The question is which biaxial strain in the (0001) plane gives Na2PdC2 (P-3m1) an in-plane stress of -0.66 GPa, within 0.10 GPa. It is answered by calculations with PBEsol, carried out in VASP 6.6.1. Calculations are available only at the following settings: -2, -1, +1 and +2 %.

The search begins at +1 %, which gives 0.63 GPa.

The next run uses -1 % and gives -0.70 GPa. This choice follows from the value so far being too high, since more stretching needs more tensile stress. With -0.70 GPa at -1 %, the target is reached.